**Setting the strain normal to the plane of MnSe (I-4m2) through the biaxial strain in the (110) plane**

At what biaxial strain in the (110) plane does the strain normal to the plane of MnSe (I-4m2) come to -2.97 %, within 0.30 %? The runs below, done with LDA in VASP, answer this. Keep in mind that we can run it at -2, -1, +1 and +2 %, and at no other setting.

The first run was at +1 %, with a result of -1.54 %. Up to now the value is too high. It is known that a crystal that is stretched in a plane usually gets thinner across it. Following that, the search moves on to +2 %, where the result is -3.11 %. This result is close enough to -2.97 %, so no further runs are needed. The search took two runs in total.